# Finding the pressure at which CoNi2RuSi8 (R-3m) attains a chosen change in volume per atom

This section concerns the pressure needed for the change in volume per atom of CoNi2RuSi8 (R-3m) to reach -5.09 %, within a tolerance of 0.20 %. I ran HISS calculations in the unnamed code at successive settings. Calculations can be carried out only at the following settings: 3, 6, 9 and 12 GPa.

The initial calculation at 3 GPa resulted in -1.44 %. Starting from an extreme setting gave a value that was too high. With every remaining setting on one side, 9 GPa was tried next, and the result was -4.00 %. The last two runs, joined by a straight line, point to about 11.6 GPa. At 12 GPa, the closest available setting, I obtained -5.15 %. The result agrees with the target within the tolerance, and the search was complete after three runs.

The complete sequence of runs described above is listed in the following table.

\begin{tabular}{lr}
\hline
pressure (GPa) & change in volume (\%) \\
\hline
3 & -1.44 \\
9 & -4.00 \\
12 & -5.15 \\
\hline
\end{tabular}